**A screen of crystals that contain barium by mean nearest-neighbour distance**

To find which of 14 crystals that contain barium reached a mean nearest-neighbour distance of 1.4202 Å, within 0.0400 Å, candidates were calculated singly with PBE+D3(BJ) in CP2K 2026.2. The mean atomic mass was already known for every candidate, as the table below lists.

```
candidate           mean atomic mass (u)
BaAlGa (P-6m2)                      78.0
Ba2SO (R-3m)                        80.7
BaSr2Sn3O9 (P-3m1)                  54.2
BaBiO3 (C2/m)                       78.9
BaSrIClF2 (Pm)                      70.9
BaO10 (P4/mcc)                      27.0
Ba3C (P6_3/mcm)                    106.0
Ba3Sn2 (P4_32_12)                  129.9
Ba3AsN (Pm-3m)                     100.2
BaSrCa4F12 (C2/m)                   34.1
BaSr2PbO (P4/mmm)                  107.2
BaCl2 (CdI2 type)                   69.4
Ba2CuS3 (P-6)                       72.4
BaCl2 (P-62m)                       69.4
```

For crystals that contain barium, earlier results suggested that a higher mean atomic mass usually meant a larger mean nearest-neighbour distance, so the search followed that lead. First came BaSr2PbO, and its mean nearest-neighbour distance turned out to be 2.8611 Å. The value was too high, pointing to a lower mean atomic mass. The next candidate, BaO10 with 27.0 u, gave 1.4162 Å. The match was close enough to 1.4202 Å, and the search among the crystals ended with this one.